The question was which of these 14 crystals of four elements has a minimum direct gap of 0.37 eV, give or take 0.09 eV. I ran the candidates one by one with AK13 in VASP. Before these runs, the structures were relaxed with a different method, r2SCAN.

For guidance I used the mean atomic mass, which is known for all of them:

| candidate | structure | mean atomic mass (u) |
|---|---|---|
| MgGeAsP | I2_12_12_1 | 50.7 |
| AlGaIn2Sb4 | R3m | 101.7 |
| ScAl2GaN4 | P2/m | 28.1 |
| Ga7Sb2As2P3 | R3m | 69.6 |
| LiAl2AgO4 | P-6m2 | 29.1 |
| B7Sb2As2P3 | R3m | 40.1 |
| Al7Sb2As2P3 | R3m | 48.2 |
| AlGaIn2P4 | R3m | 56.3 |
| AlIn2Sb2P | P3m1 | 88.5 |
| ScAg2SbS4 | P2/m | 63.8 |
| AlGaIn2As4 | R3m | 78.3 |
| Lu4Cu4Se7S | Imm2 | 96.2 |
| YScAl2N4 | P2/m | 30.5 |
| AlGaIn2N4 | R3m | 47.8 |

Earlier results for crystals of four elements show that those with a higher mean atomic mass mostly have a smaller minimum direct gap. I used that to pick the next candidate. The first run was for ScAg2SbS4. It gave a minimum direct gap of 1.43 eV. The result was above the target. So I went to a higher mean atomic mass and chose AlIn2Sb2P (88.5 u). That gave 0.30 eV. This one fits, so I stopped here.